## Choosing the biaxial strain in the (10-10) plane that gives CdCO3 (R-3c) a wanted in-plane stress

We look for the biaxial strain in the (10-10) plane at which CdCO3 (R-3c) has an in-plane stress of 1.92 GPa. A deviation of up to 0.20 GPa is accepted. The calculations use r2SCAN in VASP. Calculations are available only at -1.5, -0.75, +0.75 and +1.5 %.

The first setting tried is +0.75 %. The calculation gives 0.99 GPa. At this point the value is too low. The relevant fact is that more stretching needs more tensile stress. This points to +1.5 % as the next setting. The run gives 1.96 GPa. This value is close enough to 1.92 GPa. The search ends after two runs.